The question: which of 13 crystals of space group C2/c has a formation energy of -2.3327 eV/atom, within 0.1000 eV/atom? The formation energy is calculated with r2SCAN in VASP 6.6.1, one candidate at a time. The mean nearest-neighbour distance of every candidate is known from earlier calculations. Here they are.

| candidate | mean nearest-neighbour distance (Å) |
|---|---|
| AgAuPt | 2.82 |
| NaMgGaO3 | 1.93 |
| NiSi | 2.34 |
| SiGe2SnO8 | 1.84 |
| Ca2InPd2 | 2.84 |
| LuScTi2O7 | 1.89 |
| CdSi2SnO6 | 1.75 |
| SrCa2Te3 | 3.21 |
| LiInSi2O6 | 1.71 |
| Ge3TeSe2 | 2.77 |
| InCuW2O8 | 1.90 |
| LuTiSi2O7 | 1.72 |
| V2O5 | 1.70 |

Earlier results for crystals of space group C2/c show a trend. Those with a larger mean nearest-neighbour distance mostly have a higher formation energy. We use this to guide the choice. We calculate AgAuPt first. Its formation energy is -0.0127 eV/atom. The result is too high. CdSi2SnO6 has a smaller mean nearest-neighbour distance, namely 1.75 Å. It comes out at -2.3294 eV/atom. This is the crystal we were looking for. Its result matches the target, -2.3327 eV/atom.